A search is made among 15 crystals that contain molybdenum for a Young's modulus of 299 GPa, within 9 GPa. One candidate at a time is calculated, with r2SCAN+rVV10 in the unnamed plane-wave code.

Values of formation energy from earlier calculations are given for each candidate in the table below.

\begin{tabular}{lrr}
\hline
candidate & structure & formation energy (eV/atom) \\
\hline
WMoS4 & P-6m2 & -1.032 \\
W3MoTe8 & P-6m2 & -0.139 \\
MoTe2 & P6\_3/mmc & -0.306 \\
CrMoS4 & P-6m2 & -0.896 \\
WMoO4 & P-6m2 & -2.083 \\
WMoSe2S2 & P-6m2 & -0.861 \\
WMoSe4 & P-6m2 & -0.685 \\
W2MoO9 & Cmmm & -2.172 \\
W3MoO8 & P-6m2 & -2.088 \\
MoSe3 & Cmcm & -0.084 \\
AlOs2Mo & Heusler & -0.172 \\
WMoO6 & Pmn2\_1 & -2.164 \\
MoSe2 & P6\_3/mmc & -0.756 \\
MoTeS & R3m & -0.629 \\
MoTeSe & P6\_3mc & -0.507 \\
\hline
\end{tabular}

The choice was guided by earlier results for crystals that contain molybdenum: where the formation energy is higher, the Young's modulus is mostly lower.

First candidate: MoSe2. Result: 85 GPa. Below target, so the next candidate has a lower formation energy: W2MoO9 at -2.172 eV/atom, giving 296 GPa. This crystal is the one sought, and the search ends.